### Finding the biaxial strain in the (100) plane that gives In2SiGeO7 (Cm) a target strain normal to the plane

We run SevenNet with SevenNet-0 at several values of the biaxial strain in the (100) plane until the strain normal to the plane of In2SiGeO7 (Cm) lies within 0.2 % of 0.7 %. Runs are possible only at -1.6, -0.8, +0.8 and +1.6 %, and the search therefore stays within this set.

The first run, at +0.8 %, gives −0.8 %. So far the value is too low. We know that a crystal that is stretched in a plane usually gets thinner across it. The next run therefore uses −1.6 % and returns 1.5 %. A straight line through the two latest runs points to about −0.77 %. The closest available setting, −0.8 %, returns 0.8 %. That meets the tolerance, so no further run is needed.

We collect every run from the steps above in the following table, in the order of execution.

\begin{tabular}{lr}
\hline
strain (\%) & normal strain (\%) \\
\hline
0.8 & -0.8 \\
-1.6 & 1.5 \\
-0.8 & 0.8 \\
\hline
\end{tabular}